Tuning the density of Hf3Nb3Al2C4 (P3m1) through the pressure

We want the density of Hf3Nb3Al2C4 (P3m1) to equal 9.138 g/cm³, within 0.020 g/cm³. The setting we vary is the pressure. Each run is an r2SCAN calculation in VASP. Only the following settings can be chosen for a run: 0, 2, 4, 6 and 8 GPa.

At 0 GPa, the first calculation yields 8.878 g/cm³. The current value is too low. Here the physics helps, since pressure raises the density. The next setting is therefore 2 GPa. It gives 8.972 g/cm³. A linear estimate from the last two runs points to about 5.5 GPa. We cannot use that exact value. The closest setting is 6 GPa, and it gives 9.150 g/cm³. 6 GPa is the answer. It gives 9.150 g/cm³, which meets the target of 9.138 g/cm³. This took three runs.